**AgAuSb2 (Cmmm): determination of the pressure that yields a specified Fermi velocity**

Calculations with LDA in VASP were used to establish at which pressure the Fermi velocity of AgAuSb2 (Cmmm) comes to 12.135 ×10⁵ m/s, with a tolerance of 0.009 ×10⁵ m/s. Runs can be carried out at 0, 1.5, 3 and 4.5 GPa and at no other settings.

The first run, at 3 GPa, gave 12.290 ×10⁵ m/s.

A value above the target was obtained, and one run alone gives no direction, so 0 GPa was tried next, with the result 12.140 ×10⁵ m/s. The target of 12.135 ×10⁵ m/s is thereby met within the tolerance, and the search was stopped.